### Tuning the Drude plasma energy of OsB2 (Pmmn) through the biaxial strain in the (010) plane

At which biaxial strain in the (010) plane does OsB2 (Pmmn) attain a Drude plasma energy of 4.505 eV within 0.004 eV? I address this question with PBEsol in GPAW. Only the settings -1.2, 0, +1.2 and +2.4 % could be computed, so the answer has to be chosen from among them.

At 0 %, the first calculation yields 4.562 eV.

The value lies above the target. With only one point I cannot tell the direction, so I try +1.2 % next and obtain 4.557 eV.

The last step went in the right direction but not far enough, so I continue to +2.4 %. This gives 4.506 eV.

This matches the target of 4.505 eV within the tolerance, so I stopped the search after three runs.